This section identifies a crystal among 9 crystals of space group Pm that contain ruthenium whose net spin moment per atom equals 0.413 μB within 0.020 μB. Each candidate is calculated in turn with PBEsol in VASP. Earlier calculations provide the density of states near the Fermi level of each candidate, listed in the following table.

| candidate | DOS within 0.2 eV of the Fermi level (states/eV per atom) |
|---|---|
| CoPtRu2Si4 | 0.3 |
| BaCaRu2O6 | 0.5 |
| Al5CoCuIrRu2 | 0.3 |
| CoRu | 1.4 |
| NiPt2RuSi4 | 0.4 |
| Co2Ru2Si3Ge | 0.6 |
| CoPt2RuSi4 | 0.3 |
| CoRu3Si3Ge | 0.6 |
| Co6NiRu | 1.4 |

The choice follows a trend from earlier results: among crystals of space group Pm that contain ruthenium, a higher density of states near the Fermi level mostly comes with a larger net spin moment per atom. CoPtRu2Si4 comes first, with a calculated net spin moment per atom of 0.022 μB. The result lies below the target, which points to Co2Ru2Si3Ge with its higher density of states near the Fermi level of 0.6 states/eV per atom. It yields 0.133 μB. To bring the value up, we move to CoRu, which has a higher density of states near the Fermi level (1.4 states/eV per atom). Its result is 0.421 μB. This crystal is therefore the one we look for, and the search ends.